**Locating the biaxial strain in the (0001) plane that yields the required volume per atom in SiC (P3m1)**

Runs with r2SCAN+D3(BJ)-ATM in the unnamed code are used to determine the biaxial strain in the (0001) plane at which SiC (P3m1) has a volume per atom of 10.39 Å³, within 0.02 Å³. The settings open to calculation are limited to -0.5, 0, +0.5 and +1 %.

A first run at +0.5 % yields 10.35 Å³. At this stage the result is too low. It is known that stretching a crystal usually gives it more volume, so the search moved to +1 %, which gave 10.45 Å³. The search stops here with no setting inside the tolerance. Between the neighbouring settings +0.5 % and +1 % the result passes 10.39 Å³, and a straight line through the two results reaches it at roughly +0.70 %. The closest actual result is that of +0.5 %, 10.35 Å³.